The goal is a volume per atom of 23.7 Å³, within 0.7 Å³, found among 15 crystals that contain lanthanum. The volume per atom of each candidate is calculated in turn with PBE+D3(BJ) in VASP 6.6.1. For guidance, here is the known mean atomic mass of each candidate.

| candidate | mean atomic mass (u) |
|---|---|
| LaZrBr2 (R3m) | 97.49 |
| LaYGeI2 (R3m) | 110.85 |
| LaSbBr2N2 (Pmm2) | 74.75 |
| La3Sn (Cu3Au type) | 133.86 |
| LaVTe4 (P2/m) | 116.71 |
| LaCeTeI2 (R3m) | 132.09 |
| LaSbN2Cl2 (Pmm2) | 59.93 |
| LaAlO3 (P3m1) | 42.78 |
| LaNdBr4 (C2/m) | 100.46 |
| LaBiTe2O (P4/nmm) | 123.82 |
| LaVS4 (P2/m) | 53.02 |
| La2Se3 (R-3m) | 102.95 |
| LaBiO3 (Pmm2) | 79.18 |
| La3Sc2GaTe9 (P31m) | 114.98 |
| LaZn (CsCl type) | 102.14 |

Among crystals that contain lanthanum, a higher mean atomic mass has mostly gone with a larger volume per atom in earlier results. That guides the choice here.

First up is LaBiTe2O, with a volume per atom of 28.6 Å³. That is above the target. A crystal with a lower mean atomic mass should help, so LaZn (102.14 u) is next, giving 25.4 Å³. Drawing a straight line through the last two results, the target should lie near a mean atomic mass of 90.62 u. The closest remaining candidate is LaZrBr2 (97.49 u), which gave 28.8 Å³. This time the mean atomic mass misled, and the result for LaZrBr2 moved away from the target. The search goes on. Since the result is too high, we turn to LaSbBr2N2, which has a lower mean atomic mass (74.75 u). It gives 23.8 Å³. This is the crystal we were looking for, so the search stops here.